Aim of this experiment: find the pressure that brings the mean nearest-neighbour distance of TaGa3 (I4/mmm) to 2.6639 Å (tolerance 0.0030 Å). Method: PBE, as implemented in GPAW. In this protocol, the allowed settings are fixed to 0, 3, 6 and 9 GPa. Intermediate settings cannot be run.

We begin with 0 GPa, which yields 2.7154 Å. Known from physics: pressure usually brings the atoms closer together. With the current value too high, the search moves to 3 GPa and obtains 2.6962 Å. Drawing a straight line through the last two results, we expect the target near 8.0 GPa. The closest setting we can use is 9 GPa. It gives 2.6629 Å. That is close enough to the target, and no further run is needed.